Volume per atom across crystals that contain potassium: finding a crystal with a set value

Problem: which of 14 crystals that contain potassium has a volume per atom of 13.732 Å³, within 1.000 Å³? The volume per atom is calculated for one candidate at a time with r2SCAN in GPAW 26.7.0. The table gives the known mean atomic mass of the candidates.

```json
[
  {"candidate": "KSrGeO3F (P-6m2)", "mean atomic mass (u)": 38.0},
  {"candidate": "KPbBi (Imma)", "mean atomic mass (u)": 151.8},
  {"candidate": "KCoF3 (P4/mmm)", "mean atomic mass (u)": 31.0},
  {"candidate": "KNO3 (R3m)", "mean atomic mass (u)": 20.2},
  {"candidate": "K2AlF5 (P4/mmm)", "mean atomic mass (u)": 25.0},
  {"candidate": "K2CoF4 (I4/mmm)", "mean atomic mass (u)": 30.4},
  {"candidate": "KCdF3 (cubic perovskite)", "mean atomic mass (u)": 41.7},
  {"candidate": "KI (rock salt)", "mean atomic mass (u)": 83.0},
  {"candidate": "CsKGe2I6 (R3m)", "mean atomic mass (u)": 107.9},
  {"candidate": "K2AgBiCl6 (Fm-3m)", "mean atomic mass (u)": 60.8},
  {"candidate": "K2CuPbI6 (Fm-3m)", "mean atomic mass (u)": 111.0},
  {"candidate": "KTaSe3 (cubic perovskite)", "mean atomic mass (u)": 91.4},
  {"candidate": "K2Cu2TeSe (P4mm)", "mean atomic mass (u)": 68.6},
  {"candidate": "K2PtCl6 (Fm-3m)", "mean atomic mass (u)": 54.0}
]
```

To guide the choice, we use a trend from earlier results for crystals that contain potassium: those with a higher mean atomic mass mostly have a larger volume per atom.

A first calculation on KCdF3 returns 16.880 Å³.

To bring the result down, the search picks a crystal with a lower mean atomic mass: KCoF3 (31.0 u). It gives 13.338 Å³.

With this crystal the search ends after two runs.